Search among crystals of space group R-3m for a specified density

A density of 17.20 g/cm³, within 0.40 g/cm³, was sought among 11 crystals of space group R-3m by calculating one candidate at a time with PBE in VASP. The following table gives the known mean atomic mass of every candidate.

| candidate | mean atomic mass (u) |
|---|---|
| Pd | 106.4 |
| Ag2BrCl | 82.8 |
| Ca2SeO | 43.8 |
| RhOs | 146.6 |
| Ge2P | 58.7 |
| CsRb3Tb | 109.6 |
| InOs | 152.5 |
| Be2As | 31.0 |
| TiBr3 | 71.9 |
| Te2Se | 111.4 |
| Li3Ta2O | 66.5 |

In the search, use was made of the tendency, seen in earlier results for crystals of space group R-3m, of a higher mean atomic mass to go mostly with a higher density.

1. The search was begun with Li3Ta2O, for which 8.66 g/cm³ was obtained.
2. Too low a result led to the choice of a crystal with a higher mean atomic mass, namely RhOs (146.6 u), which yielded 17.22 g/cm³.

This crystal is thus the one that was looked for, and no further candidates were calculated.